The question is which of 13 crystals that contain iron has a band gap of 1.389 eV, within 0.100 eV. The band gap is calculated with HSE06 in VASP, one candidate after the other. The crystal structures were relaxed with PBE before these calculations. Each candidate's mean atomic mass is already known. It is listed below.

```
candidate,structure,mean atomic mass (u)
Sr2FeH6,Fm-3m,26
CrFeO3,R3c,31
NbAlFe2,Heusler,58
FePb2H6,Fm-3m,53
Cs2CdFeGe6N6,Fm-3m,60
YFeO3,R-3c,39
LiFePO4,Pnma,23
FeTeSe,Pmn2_1,87
MgFeS2O8,C2/m,23
LiFePO4,I-4,23
AlFePN,P3m1,32
KFeTe2,C2/c,88
Li2MnFeAs2O8,Pmc2_1,29
```

The search relies on a rule for crystals that contain iron. From earlier results, those with a higher mean atomic mass mostly show a smaller band gap.

1. Candidate 1 is MgFeS2O8, with a result of 4.303 eV.
2. The result is above the target. Next is FeTeSe, whose mean atomic mass is higher, at 87 u. It gives 1.382 eV.

The search is complete. This is the crystal it was looking for.